**Finding the share of Br replaced by Cl that gives NaBr (rock salt) a target Debye temperature**

Which share of Br replaced by Cl brings the Debye temperature of NaBr (rock salt) to 315.6 K, within 5.0 K? The answer is sought with PBEsol in VASP 6.6.1. Calculations are available only at the following settings: 0, 25, 50, 75 and 100 %.

A first calculation at 50 % yields 253.6 K.

This is too low, and one run does not show which way to go. A second run at 0 % gives 217.8 K.

The result moved the wrong way, so the next run is at 75 %, on the other side. It yields 279.9 K.

The direction was right, the step too small. A run at 100 %, further on, gives 313.9 K.

The search is complete, since the result now meets the target of 315.6 K within the tolerance. It used four runs.

The table below lists every run described above, in the order in which it was made.

```
share replaced (%),elastic Debye temperature (K)
50,253.6
0,217.8
75,279.9
100,313.9
```